Which biaxial strain in the (0001) plane puts the band gap of HfSnSe3S (P3m1) where we want it

To find the biaxial strain in the (0001) plane that brings the band gap of HfSnSe3S (P3m1) to 0.29 eV (within 0.02 eV), I ran a series of LDA calculations with Quantum ESPRESSO 7.5. Before these calculations, the structures had been relaxed with a different method, r2SCAN+D3(BJ). The settings available are -2, 0, +1 and +2 %. No other values can be run.

A first calculation at 0 % comes out at 0.19 eV. Too low, but a single run doesn't show the trend. A second run at +1 % gives 0.28 eV. That is within the tolerance, so the search stops here.